Calculations with PBEsol in VASP determine at which biaxial strain in the (100) plane the density of TaV3O8 (Cmmm) reaches 6.219 g/cm³ within 0.020 g/cm³. Runs exist for -1.6, -0.8, 0, +0.8 and +1.6 % and for no other setting.

The first run, at 0 %, gives 6.249 g/cm³. The result is too high. It is known that stretching a crystal usually lowers its density, which points to +1.6 %. The run at +1.6 % gives 6.089 g/cm³.

The results at 0 % and +1.6 % bracket the target. A run at +0.8 %, between the two, gives 6.168 g/cm³. Neither 0 % nor +0.8 %, which are neighbours among the available settings, gives a result within tolerance, although the target 6.219 g/cm³ lies between their results. Of the two, 0 % is closer, with 6.249 g/cm³. A linear estimate places the target at about +0.30 %.